The question is at which share of Hg replaced by Pb the density of HgS (zinc blende) reaches 7.38 g/cm³, within 0.10 g/cm³. I answered it with HSE06 calculations in the unnamed code. The set of possible settings is fixed: 0, 25, 50, 75 and 100 %.

The first run, at 25 %, gives 6.90 g/cm³. The value is below the target. With a single point the direction is unknown, so I tried 75 % next, which gives 5.92 g/cm³. A straight line through the last two runs reaches the target at about 1 %. The nearest available setting is 0 %, which gives 7.45 g/cm³. The value is acceptably close to 7.38 g/cm³, so no further runs are needed.